Objective: a minimum direct gap of 0.72 eV ± 0.01 eV for AlGaInN3 (P3m1), reached by adjusting the biaxial strain in the (0001) plane. Method: PBEsol, run in ABINIT. The available settings are limited to -1.5, -0.75, 0, +0.75 and +1.5 %, and no runs are possible in between.

Run 1 at +1.5 %: 0.77 eV. With 0 %, the next run gives 0.72 eV. This follows from the first run, which used the outermost setting and returned a value that was too high, so only one side of the range was left to search. This agrees with the target within tolerance, which ends the search.